For ScInCdO4 (R3m), the mean nearest-neighbour distance should reach 2.1142 Å, give or take 0.0008 Å. The setting varied is the biaxial strain in the (0001) plane, and each run uses PBEsol in VASP. Runs are available only at the following settings: 0, +0.8, +1.6 and +2.4 %.

Starting at 0 %, the calculation gives 2.1092 Å. Going to +0.8 % is the natural next step, because the value is too low and stretching a crystal usually moves its atoms apart. The run at +0.8 % gives 2.1146 Å. This result is close enough to the target of 2.1142 Å, and the search stops after two runs. To hit 2.1142 Å exactly, interpolation between the runs gives a setting of about +0.741 %.